Target: effective hole mass of 0.72 mₑ ± 0.03 mₑ among 9 crystals that contain lithium. Candidates are calculated one by one with PBEsol in FLEUR. Structures were relaxed beforehand with r2SCAN. The table lists the band gap of each candidate, taken from earlier calculations.

| candidate | band gap (eV) |
|---|---|
| LiIrS2 (P-3m1) | 1.03 |
| NaLi2LaSb2 (P-3m1) | 0.31 |
| Li2ScAsS4 (C2/m) | 1.51 |
| Li2ScBiS4 (C2/m) | 1.54 |
| LiScO2 (P6_3/mmc) | 3.75 |
| NaLi2P (Heusler) | 1.35 |
| Li2ScSbS4 (C2/m) | 1.08 |
| LiInO2 (I4_1/amd) | 1.90 |
| NaLi2As (Heusler) | 1.06 |

Among crystals that contain lithium, a larger band gap has mostly gone with a larger effective hole mass in earlier results. The search uses this to pick candidates.

The first candidate is LiInO2. Its effective hole mass comes out as 0.99 mₑ. Too high, so a crystal with a smaller band gap is next: LiIrS2 (band gap 1.03 eV). It gives 0.74 mₑ. The result is close enough to 0.72 mₑ, and the search ends with this crystal.